### Search over share of In replaced by Ga for a wanted band gap of InP (zinc blende)

At which share of In replaced by Ga does the band gap of InP (zinc blende) reach 1.35 eV within 0.06 eV? Determined by calculations with G0W0@PBE in VASP. Crystal structures relaxed with PBE before these calculations. Runs are possible only at 0, 25, 50, 75 and 100 %.

The first run, at 100 %, gives 2.08 eV. With the value from the extreme setting too high, the search moves inward to 50 %, which gives 1.33 eV. That matches 1.35 eV within tolerance, and the search stops here, after two runs. Interpolating between runs gives about 51.3 % for exactly 1.35 eV.